The goal is to find the biaxial strain in the (001) plane at which the volume per atom of NiIrGe2 (Pmn2_1) comes to 14.875 Å³, give or take 0.020 Å³. The tool for this is PET-OMat-S, run in UPET. Runs were possible at a fixed set of values, namely -2, -1, 0, +1 and +2 %.

At 0 %, the first calculation yields 15.044 Å³. The value stands too high at this point. Because stretching a crystal usually gives it more volume, the right move is clear. The search goes to -2 %. There it finds 14.881 Å³. This result is close enough to the target of 14.875 Å³. The search is over after two runs.